For Hf2Nb3N5 (R-3m), the pressure is sought at which its volume per atom comes to 10.787 Å³, within 0.040 Å³, by means of PET-MAD-S 1.6 calculations performed with UPET. Calculations are available only at 0, 5, 10 and 20 GPa, so the answer can be given only in terms of these settings.

At 0 GPa, the initial run produces 11.205 Å³.
It is established that pressure lowers the volume per atom. As the value found up to this point is too high, the search continued at 10 GPa, where the calculation gave 10.768 Å³.
This falls within the tolerance around the target of 10.787 Å³, so the search closes after two runs.
Between the runs already made, the value of exactly 10.787 Å³ would be reached at roughly 9.57 GPa, according to an interpolation.